The goal is a crystal with a maximum atomic spin moment of 3.15 μB, within 0.05 μB. The candidates are 9 crystals that contain manganese. We compute them one after another with vdW-DF in SIESTA. Before computing these properties, we relaxed each structure with PBEsol. The table gives the density of states near the Fermi level of the candidates, taken from earlier calculations.

```
candidate,DOS within 0.2 eV of the Fermi level (states/eV per atom)
MnFePt6 (P4/mmm),0.803
MnInNiAu (F-43m),0.570
MnFeNi3Pt3 (Pmm2),0.674
MnFeNi3Pd3 (Pmm2),0.694
MnFePd6 (P4/mmm),0.677
Mn2FeNi3 (P4mm),1.349
MnFeSeS (R3m),0.444
MnFeCo3Ni3 (Pmm2),1.185
MnFeCo3Ni3 (P-4m2),1.115
```

Among crystals that contain manganese, those with a higher density of states near the Fermi level mostly have a smaller maximum atomic spin moment, according to earlier results. The search uses this trend. We start with MnFePd6, which gives 3.81 μB. Since the value is above the target, we try MnFeCo3Ni3 (P-4m2), with a higher density of states near the Fermi level of 1.115 states/eV per atom. This gives 2.85 μB. The value lies below the target, so we move to a lower density of states near the Fermi level. MnFePt6 has 0.803 states/eV per atom and gives 3.73 μB. A total of three runs did not yield the wanted crystal. The search rule, together with these results, points to a density of states near the Fermi level between 0.803 states/eV per atom and 1.115 states/eV per atom. None of the untried candidates has a density of states near the Fermi level within these bounds. The result closest to the target was that of MnFeCo3Ni3 (P-4m2), at 2.85 μB.